### Adjustment of shear strain between [11-20] and [1-100] to obtain a given band gap in KNbO3 (R3m)

The aim is to find the shear strain between [11-20] and [1-100] for which KNbO3 (R3m) has a band gap of 3.187 eV, to within 0.007 eV. Calculations with mBEEF, carried out in VASP 6.6.1, serve this purpose. Results can be obtained at 0, +1.5, +3 and +4.5 %, and at no other settings.

The starting point is 0 %, which gives 3.319 eV. A result above the target at the outermost setting leaves only one direction open for the search. The calculation proceeds to +1.5 %, which gives 3.268 eV. A straight line fitted to the last two values meets the target at approximately +3.9 %. The run at +4.5 %, the setting closest to this estimate, returns 3.188 eV. This value lies within the tolerance, and the search concludes.